We search 10 crystals that contain zinc for a mean nearest-neighbour distance of 2.2402 Å, within 0.0200 Å, using PBEsol calculations in VASP, one candidate after another. The following table gives the mean atomic mass, which is known in advance for all candidates:

| candidate | mean atomic mass (u) |
|---|---|
| ZnAl2Se4 (I-42m) | 62.2 |
| Zn3HgPbS5 (R3m) | 76.4 |
| ZnBi (Pbca) | 137.2 |
| Mg7Zn2CdSe4S6 (P1) | 46.1 |
| ScZn2Te3F (P-6m2) | 82.5 |
| Mg3ZnSe4 (P3m1) | 56.8 |
| YZnPO (R-3m) | 50.3 |
| Zn2BeSe3 (Immm) | 62.8 |
| SrHfZn4Sb4 (P2/m) | 101.5 |
| ZnCuSi2O6 (R3) | 28.1 |

For crystals that contain zinc, the mean atomic mass and the mean nearest-neighbour distance mostly rise together in earlier results, with a higher mean atomic mass going with a larger mean nearest-neighbour distance. The choice below follows this.

First, ScZn2Te3F is calculated, giving 2.6445 Å. With the value above the target, ZnCuSi2O6 is chosen for its lower mean atomic mass of 28.1 u. It yields 1.8183 Å. From a linear estimate based on the last two results, the target lies near a mean atomic mass of 55.9 u. We take Mg3ZnSe4 (56.8 u) and get 2.5184 Å. Taking a straight line through the last two points, the target falls at a mean atomic mass of about 45.4 u. Nearest among the rest is Mg7Zn2CdSe4S6 at 46.1 u, giving 2.4312 Å. No untried candidate has a mean atomic mass between 28.1 u and 46.1 u, which is where the results so far and the search rule place the wanted crystal. With that, the search is over after four runs. The nearest value came from Mg7Zn2CdSe4S6: 2.4312 Å.